To find which of 9 crystals of three elements has a volume per atom of 13.17 Å³ within 0.50 Å³, we run PBEsol calculations in VASP 6.6.1, one candidate at a time. We already know the mean atomic mass of each candidate, collected in the table below.

| candidate | structure | mean atomic mass (u) |
|---|---|---|
| LaRh2Ge2 | I4/mmm | 98 |
| Ag3PbP7 | P2_1/m | 68 |
| Zr2TiOs3 | P-3m1 | 134 |
| LaY2Cd3 | P-3m1 | 109 |
| MgInSb | half-Heusler | 87 |
| Ga6CuPt | P-6m2 | 85 |
| GaFeO3 | cubic perovskite | 35 |
| Li3MgCd4 | P-4m2 | 62 |
| Cd3SeS2 | R3 | 80 |

Earlier results for crystals of three elements show that those with a higher mean atomic mass mostly have a larger volume per atom, which helps guide the choice here.

The first candidate is Cd3SeS2, with a volume per atom of 25.91 Å³.

Too high, so a lower mean atomic mass is called for. The next choice is GaFeO3, at 35 u, and it yields 9.97 Å³.

The last result is too low, which points to a crystal with a higher mean atomic mass. For Li3MgCd4, with 62 u, we get 18.48 Å³.

Where does this leave the search? Judging by the results and the rule used to choose candidates, the wanted mean atomic mass lies between 35 u and 62 u. None of the remaining candidates sits in that window, so the search ends after three runs. The best we found was 9.97 Å³ for GaFeO3.